Let us find, among 14 crystals that contain gallium, one whose band gap is 0.599 eV within 0.100 eV. We calculate the candidates one by one with r2SCAN in GPAW 26.7.0. The structures used here were relaxed beforehand with PBE.

The candidates and their known mean atomic mass are as follows.

```
candidate      structure  mean atomic mass (u)
ZnGa4HgS8             C2                  57.2
Cs2GaAgF6          Fm-3m                  55.7
Al3GaAsP3             Cm                  39.8
Al2Ga3Sb4P            Cm                  78.1
Sc2GaInO6          P-3m1                  37.0
TiGa6W              C2/m                  81.3
GaCuTeS       I2_12_12_1                  73.2
Zn2Al2GaInO8          Cm                  35.5
Sc2AlGaIn2N6          Cm                  41.7
GaInP2             P-4m2                  61.6
GaAlAs2            P-4m2                  61.6
MnGaPtOs           F-43m                 127.5
LuAl2GaO6             R3                  39.5
Ga5Co2Ru3           R-3m                  77.0
```

Among crystals that contain gallium, a higher mean atomic mass has mostly gone with a smaller band gap in earlier results, which tells us where to look.

First up is Zn2Al2GaInO8, with a result of 2.276 eV. That's above the target. Next is GaCuTeS, whose mean atomic mass is higher at 73.2 u, and it gives 0.535 eV. This crystal fits the target, and the search is done.